For Zr2TeN (Pmm2), we search for the biaxial strain in the (100) plane that gives an in-plane stress of 3.56 GPa, within 0.70 GPa. Each run uses PBE in SIESTA 5.4.2. Only -3, -1.5, +1.5 and +3 % are available as settings for the runs.

We begin with -1.5 %, which gives -4.25 GPa. So far the result is too low. We know that more stretching needs more tensile stress, so the next run uses +1.5 % and gives 3.74 GPa. That is close enough to the target of 3.56 GPa, and the search ends.